### Selecting from crystals that contain iridium by longitudinal speed of sound

The aim is to find, among 13 crystals that contain iridium, one with a longitudinal speed of sound of 5.417 km/s (tolerance 0.050 km/s). Candidates are calculated one by one using PET-OMat-S in UPET.

The candidates and their previously known mean atomic mass are listed here.

<table>
<tr><th>candidate</th><th>structure</th><th>mean atomic mass (u)</th></tr>
<tr><td>CoPt2IrSi4</td><td>Pm</td><td>94.21</td></tr>
<tr><td>DyLuIr6B4</td><td>P6/mmm</td><td>127.84</td></tr>
<tr><td>YCoIrSi2</td><td>I-4m2</td><td>79.25</td></tr>
<tr><td>NiIrW2</td><td>Pmmm</td><td>154.65</td></tr>
<tr><td>CoIrGe2</td><td>P2_1</td><td>99.10</td></tr>
<tr><td>PtIrWMo</td><td>Pmm2</td><td>166.77</td></tr>
<tr><td>TaVIr2</td><td>P4/mmm</td><td>154.08</td></tr>
<tr><td>CoIr3Si4</td><td>Pm</td><td>93.49</td></tr>
<tr><td>NiPtIr2Si4</td><td>Amm2</td><td>93.82</td></tr>
<tr><td>NiCuIr</td><td>P3m1</td><td>104.82</td></tr>
<tr><td>Cu3Ir</td><td>C2/m</td><td>95.71</td></tr>
<tr><td>NiIrGe2</td><td>Pmn2_1</td><td>99.04</td></tr>
<tr><td>Al3Rh2Ir</td><td>C2/m</td><td>79.83</td></tr>
</table>

For crystals that contain iridium, earlier results link a higher mean atomic mass to a lower longitudinal speed of sound in most cases, so candidates were chosen with this in mind. The first candidate is NiIrW2, with a longitudinal speed of sound of 4.934 km/s. As the result falls short of the target, the next candidate has a lower mean atomic mass. DyLuIr6B4 (127.84 u) yields 5.082 km/s. Too low. Moving to a lower mean atomic mass, the search takes NiCuIr, at 104.82 u, which returns 4.979 km/s. NiCuIr did not follow the expected tendency and moved away from the target, so mean atomic mass is only a partial guide. Further candidates follow. To bring the value up, a candidate with a lower mean atomic mass is needed. Al3Rh2Ir, whose mean atomic mass is 79.83 u, gives 5.784 km/s. On a linear estimate the target corresponds to a mean atomic mass of about 91.22 u. Among those left, CoIr3Si4 lies closest with 93.49 u. Its result is 5.425 km/s. The result lies within the tolerance, which makes this the crystal being looked for.